Which share of Si replaced by Pb gives Si3N4 (P6_3/m) the lattice parameter a we want?

At which share of Si replaced by Pb does the lattice parameter a of Si3N4 (P6_3/m) reach 7.751 Å, to within 0.007 Å? Calculations with PBEsol in the unnamed code can answer that. Runs are possible at 0, 4.17, 8.33 and 16.67 %, and at no other settings.

At 0 %, the starting point, the result is 7.625 Å. A shortfall at the very edge of the range tells us where not to look. The search therefore continues on the one remaining side with 4.17 %, which returns 7.677 Å. A straight line through the last two runs reaches the target at about 10.1 %. The nearest available setting is 8.33 %, which gives 7.731 Å. Closer, but not close enough. Pushing on to 16.67 % gives 7.767 Å. The two neighbouring settings 8.33 % and 16.67 % straddle the target of 7.751 Å, but neither result is close enough to count. The smaller miss belongs to 16.67 %, with 7.767 Å. Joining the two results with a straight line puts the target at about 13.0 %.